We want to find the strain along [0001] under uniaxial stress at which Cd2SeS (P3m1) has a minimum direct gap of 0.586 eV, to within 0.006 eV, using PBE calculations in CP2K. Calculations are available only at the following settings: 0, +1, +2 and +3 %.

We begin at 0 % and obtain 0.626 eV.

Starting at the limit of the range, the first run gave too high a value. The remaining settings all lie on one side of it. Of these, +1 % comes next. Its run gives 0.589 eV.

This is within the tolerance, so the search ends here after two runs.